Finding a target mean nearest-neighbour distance among crystals that contain tellurium

We are looking among 10 crystals that contain tellurium for one with a mean nearest-neighbour distance of 2.78 Å, give or take 0.03 Å. Candidates are calculated one by one with PBE in CP2K 2026.2. The table gives the mean atomic mass of each candidate, which is known in advance.

```
candidate   structure  mean atomic mass (u)
ZnCoTeO           R3m                  67.0
BaTiTe3      P6_3/mmc                 113.6
Mn2TeO           P3m1                  63.4
NiTe        NiAs type                  93.1
In2SnTe2S2      I-4m2                  95.4
Y4Te2Se          R-3m                  98.5
SrTe        rock salt                 107.6
AlGaAg2Te4        I-4                 102.9
MnCdTeSe        I-4m2                  93.5
Ge2TeS             Pm                  76.2
```

Earlier work on crystals that contain tellurium gives a useful rule of thumb: higher mean atomic mass, mostly larger mean nearest-neighbour distance. That is what steers the next pick.

We start with Ge2TeS. Its mean nearest-neighbour distance is 2.57 Å.

The result is below target, so a higher mean atomic mass is called for. NiTe has 93.1 u and comes out at 2.69 Å.

From the last two runs, a linear estimate suggests a mean atomic mass near 105.8 u. SrTe is closest among the rest at 107.6 u, and it comes out at 3.37 Å.

Linear estimate from the last two results: a mean atomic mass of about 95.0 u. Among the candidates left, In2SnTe2S2 is closest (95.4 u) and gives 2.72 Å.

The straight line through the two most recent results hits the target at about 96.5 u in mean atomic mass. Nearest remaining is Y4Te2Se, at 98.5 u, giving 3.01 Å.

That wraps up the search. Going by the results so far and the rule we used to guide it, the crystal we want should have a mean atomic mass between 95.4 u and 98.5 u, but none of the untried candidates falls in that range. The closest result was In2SnTe2S2's, at 2.72 Å.